## Finding the pressure that gives TaVCo6 (P-6m2) the density I want

Which pressure brings the density of TaVCo6 (P-6m2) to 11.01 g/cm³, within 0.02 g/cm³, can be answered with r2SCAN calculations in GPAW, and that is what was done here. Runs are only possible at 0, 4, 8 and 12 GPa, so the answer has to come from one of those settings.

The first run, at 0 GPa, gives 10.85 g/cm³.

The value so far is too low, and since pressure raises the density, the next setting to try is 8 GPa, which gives 11.15 g/cm³.

A linear estimate from the last two results points to roughly 4.3 GPa. Running at 4 GPa, the nearest setting to that, gives 11.00 g/cm³.

This is close enough to the target of 11.01 g/cm³, and the search ends after three runs.

To keep track of everything, I have put all the runs in one table, in the order they were done.

| pressure (GPa) | density (g/cm³) |
|---|---|
| 0 | 10.85 |
| 8 | 11.15 |
| 4 | 11.00 |